## Controlling the minimum direct gap of SiGe5N8 (I-4) through the biaxial strain in the (001) plane

Calculations with PBE in VASP 6.6.1 were used to establish the biaxial strain in the (001) plane at which SiGe5N8 (I-4) attained a minimum direct gap of 2.203 eV, with a tolerance of 0.040 eV. The grid of settings comprised -3, -1.5, 0, +1.5 and +3 % only.

At 0 %, the initial calculation yielded 2.041 eV. The result fell short of the target. With only one point available, the direction of change was unknown, and a further run at +1.5 % gave 1.843 eV. According to a linear estimate based on the last two runs, the target lay at about -1.2 %. The next run was therefore made at -1.5 %, giving 2.202 eV. The value was within the tolerance, and the search was complete after three runs.